## Search over pressure for a target volume per atom of ZrNbPb2O6 (P4/mmm)

Task: find the pressure at which ZrNbPb2O6 (P4/mmm) has a volume per atom of 13.54 Å³ (tolerance 0.07 Å³). Calculations are run with PBEsol in Quantum ESPRESSO. No settings other than 0, 5, 10 and 20 GPa can be run.

The search begins at 0 GPa, which gives 13.70 Å³. The value so far is too high. Since pressure lowers the volume per atom, the next setting was taken on the side this indicates: 5 GPa, which gave 13.34 Å³. No available setting reaches 13.54 Å³ within the tolerance. The target falls between the results at 0 GPa and 5 GPa, two neighbouring settings. Of these, 0 GPa is closer, with 13.70 Å³. A linear estimate between the two results places the target at about 2.2 GPa.